Using Quantum ESPRESSO 7.5 at the PBEsol level, I search for the biaxial strain in the (0001) plane that brings the mean nearest-neighbour distance of AlN (wurtzite) to 1.8866 Å, with a tolerance of 0.0009 Å. Calculations were feasible at -0.5, 0, +0.5 and +1 % and at no other setting.

At 0 %, the first calculation yields 1.8926 Å. At this point my result was too high. It is known that stretching a crystal usually moves its atoms apart, so the next setting I chose was -0.5 %, and it yielded 1.8869 Å. This matches the target of 1.8866 Å within the tolerance, so I stopped the search after two runs.